# Which pressure brings the density of SnPbSeS (R3m) to its target value

We have been determining, by calculation with r2SCAN in VASP 6.6.1, which pressure gives SnPbSeS (R3m) a density of 6.887 g/cm³ to within 0.020 g/cm³. Only the settings 0, 1, 2 and 3 GPa were available for runs, and no values between them have been computed.

The search opened with a run at 0 GPa, which gave 6.774 g/cm³.

Since pressure raises the density, and the value found so far was too low, the search shifted to 2 GPa, where the result was 7.009 g/cm³.

From a linear estimate based on the last two runs we expected the target at about 1.0 GPa, so we ran at 1 GPa, the closest setting available, and obtained 6.898 g/cm³.

This brought the search to an end after three runs: the setting 1 GPa gives 6.898 g/cm³, as close to 6.887 g/cm³ as required.

The table below lists all runs described so far, in the order in which they were made.

```
pressure (GPa)  density (g/cm³)
0                         6.774
2                         7.009
1                         6.898
```